Finding the pressure that gives GaCuSe2 (I-42d) a chosen maximum zone-centre phonon frequency without LO shift

Using SevenNet-0 in SevenNet 0.13.0, we look for the pressure that brings the maximum zone-centre phonon frequency without LO shift of GaCuSe2 (I-42d) to 248.7 cm⁻¹, within 2.0 cm⁻¹. Calculations are available at 0, 2, 4 and 6 GPa and at no other settings.

The first run, at 0 GPa, gives 217.4 cm⁻¹. The first run used a setting at one end of the range, and its value came out too low. Only settings on one side remain, so the next run uses 4 GPa. It gives 239.3 cm⁻¹. If we draw a straight line through the last two results, it meets the target at roughly 5.7 GPa. We use the closest setting, 6 GPa, and obtain 249.7 cm⁻¹. This meets the tolerance, and the search finishes.